## Picking a crystal by mean nearest-neighbour distance among crystals of space group P-3m1

The goal is a mean nearest-neighbour distance of 3.22 Å, within 0.04 Å. There are 15 crystals of space group P-3m1 to choose from, and each is calculated with PET-OMat-S in UPET only when needed. Each candidate's mean atomic mass is given below. It does not need to be calculated:

<table>
<tr><th>candidate</th><th>mean atomic mass (u)</th></tr>
<tr><td>Ti8Al4CN3</td><td>34</td></tr>
<tr><td>Zr2TaN3</td><td>68</td></tr>
<tr><td>SrTi2Si2</td><td>48</td></tr>
<tr><td>CoCu</td><td>61</td></tr>
<tr><td>Cs2MnPtI6</td><td>128</td></tr>
<tr><td>Nd2SeO2</td><td>80</td></tr>
<tr><td>HgPb2Te3</td><td>166</td></tr>
<tr><td>MgAl2Ge2</td><td>45</td></tr>
<tr><td>ScAl2GaO6</td><td>26</td></tr>
<tr><td>Ti2MoN3</td><td>39</td></tr>
<tr><td>Sc2HfN3</td><td>52</td></tr>
<tr><td>V3CN2</td><td>32</td></tr>
<tr><td>Hf4Cr2CN</td><td>105</td></tr>
<tr><td>HfTi2C2N</td><td>52</td></tr>
<tr><td>Co3Pt2</td><td>113</td></tr>
</table>

In earlier results for crystals of space group P-3m1, crystals with a higher mean atomic mass mostly show a larger mean nearest-neighbour distance. That is the rule used here to select candidates. First, Cs2MnPtI6 is calculated, giving 3.11 Å. That is too low, so the next candidate should have a higher mean atomic mass: HgPb2Te3, with 166 u. It gives 3.19 Å. This crystal matches the target of 3.22 Å within the tolerance, so it is the one we were looking for.